Density of MgHgS2 (P-4m2) as a function of biaxial strain in the (001) plane

The question addressed here is at which biaxial strain in the (001) plane the density of MgHgS2 (P-4m2) comes to 5.019 g/cm³, allowing a deviation of 0.004 g/cm³. Calculations with PBEsol, run in VASP 6.6.1, are used to answer it. Because runs are possible only at -2, -1, 0, +1 and +2 %, any setting outside this list lies beyond what the data set can address.

A first calculation at -2 % returns 5.067 g/cm³. The value so far was too high, and since stretching a crystal usually lowers its density, the search moved to 0 %, which gave 5.018 g/cm³. That result lies close enough to the target of 5.019 g/cm³, and no further runs were needed. If the runs are interpolated, exactly 5.019 g/cm³ is expected at about -0.04 %.